Which of 15 crystals that contain aluminium has an elastic constant C13 of 107 GPa, within 5 GPa? The elastic constant C13 is calculated for one candidate at a time, with SevenNet-0 in SevenNet.

The table lists the formation energy of each candidate, taken from earlier calculations.

```
candidate    structure  formation energy (eV/atom)
AlInO3              R3                     −2.1889
Al2GaSb2As        P3m1                     −0.2569
Al6CoNiRu         P3m1                     −0.4275
ZnAl3         P6_3/mmc                      0.0194
TaAlCo2         P4/mmm                     −0.4120
YbYAl2O6         P-3m1                     −2.9742
Al4Ni2PtRu        R-3m                     −0.8187
AlAuTe2           P3m1                     −0.3004
Al2Ga5Sb4P3        R3m                     −0.2465
Al2CuIr         P4/mmm                     −0.6443
Al3P2N            P3m1                     −0.6282
Al2CuPt         P4/mmm                     −0.6219
Al2SbAs          P-4m2                     −0.3238
AlPd              R-3m                     −0.7804
Sc3AlO6             R3                     −3.4084
```

Among crystals that contain aluminium, a higher formation energy mostly goes with a lower elastic constant C13, according to earlier results. The search uses this to choose the next candidate.

We start with ZnAl3, which gives 53 GPa. The value falls short of the target, so the next choice is Al4Ni2PtRu, whose formation energy is lower at −0.8187 eV/atom. Its result is 139 GPa. A linear estimate from the last two results places the target near a formation energy of −0.5068 eV/atom. The closest remaining candidate is Al6CoNiRu (−0.4275 eV/atom), which yields 108 GPa. This crystal meets the target within the tolerance, which ends the search after three runs.